Search among crystals of space group P4/mbm for a target mean nearest-neighbour distance

Of 10 crystals of space group P4/mbm, which reaches a mean nearest-neighbour distance of 2.702 Å, within 0.030 Å? Calculations with LDA in VASP 6.6.1 answer this, one candidate at a time.

For all candidates the mean atomic mass is known and listed below.

```
candidate  mean atomic mass (u)
YB4                          26
Sc2Ni2Sn                     65
SrHfO3                       63
Ta3Cd2                      154
LaB4                         36
SrSnO3                       51
LiTaO3                       47
LuB4                         44
Ta3Ga2                      136
La3Si2                       95
```

The choice is guided by earlier results for crystals of space group P4/mbm: a higher mean atomic mass usually comes with a larger mean nearest-neighbour distance.

1. For Ta3Ga2, the first candidate, the mean nearest-neighbour distance is 2.529 Å.
2. The value lies below the target, so Ta3Cd2 is chosen for its higher mean atomic mass, 154 u. It yields 2.706 Å.

This is within the tolerance, and the search stops at this crystal after two runs.